Which of the films with (010) faces that contain tin has the wanted density of states near the Fermi level

Using PBE in GPAW 26.7.0, we calculate the density of states near the Fermi level of 13 films with (010) faces that contain tin one at a time until one reaches 0.66 states/eV per atom, within 0.02 states/eV per atom. For reference, the table lists the mean nearest-neighbour distance of each candidate, taken from earlier calculations.

| candidate | crystal structure | film | mean nearest-neighbour distance (Å) |
|---|---|---|---|
| CuAg2Sn(010) | P2_1/m | 9.3 Å | 2.75 |
| Zn2Ga9Sn(010) | – | 8 Å, Zn at the surface | 2.61 |
| ZrSn2(010) | Fddd | 4.8 Å | 2.98 |
| Ba6AlSn2As3(010) | – | 8 Å, Sn at the surface | 3.08 |
| AuPtSn8(010) | C222 | 11.8 Å | 2.81 |
| Ca2GeSn(010) | Amm2 | 7.1 Å | 2.91 |
| AuPdSn8(010) | C222 | 17.7 Å | 2.82 |
| CuPtSn2(010) | Pnnm | 3.6 Å | 2.65 |
| CuAuSn8(010) | C222 | 17.7 Å | 2.79 |
| Ba2Sc2Si2GeSn(010) | – | 8 Å, Sn at the surface | 2.77 |
| Cu2AgSn(010) | P2_1/m | 6.7 Å | 2.69 |
| Ga3Sn(010) | Cm | 5.2 Å | 2.62 |
| Ga9SnPb2(010) | – | 8 Å, Pb at the surface | 2.61 |

Among films with (010) faces that contain tin, a larger mean nearest-neighbour distance has mostly gone together with a higher density of states near the Fermi level in earlier results. This trend, which we apply only within films with (010) faces that contain tin, guides our choice. The first candidate is CuPtSn2(010), whose density of states near the Fermi level comes out at 0.44 states/eV per atom. Since the result is below the target, we turn to a crystal with a larger mean nearest-neighbour distance, namely AuPtSn8(010) (2.81 Å). It gives 0.46 states/eV per atom. The result is too low, so we pick ZrSn2(010), which has a larger mean nearest-neighbour distance of 2.98 Å. Its calculation gives 0.76 states/eV per atom. A straight line through the last two results puts the target at a mean nearest-neighbour distance of about 2.92 Å. Of the candidates left, Ca2GeSn(010) comes nearest with 2.91 Å, and it gives 0.66 states/eV per atom. The search is thus finished after four runs, since this crystal is the one we set out to find.